At what biaxial strain in the (110) plane does the maximum zone-centre phonon frequency without LO shift of Rb2S (antifluorite) come to 155.8 cm⁻¹, within 0.5 cm⁻¹? Calculations with PBEsol in GPAW answer this. The runs are restricted to -1.2, 0, +1.2 and +2.4 %.

Initially, at 0 %, the value is 147.4 cm⁻¹. This is too low, and the direction is not yet known, so a second run is made at +2.4 %, giving 146.0 cm⁻¹. The last step went the wrong way, so -1.2 %, on the other side, is next, giving 155.5 cm⁻¹. The result matches the target of 155.8 cm⁻¹ within the tolerance, so the search ends after three runs.

The following table lists all runs in chronological order.

| strain (%) | max. phonon at Γ, no LO shift (cm⁻¹) |
|---|---|
| 0 | 147.4 |
| 2.4 | 146.0 |
| -1.2 | 155.5 |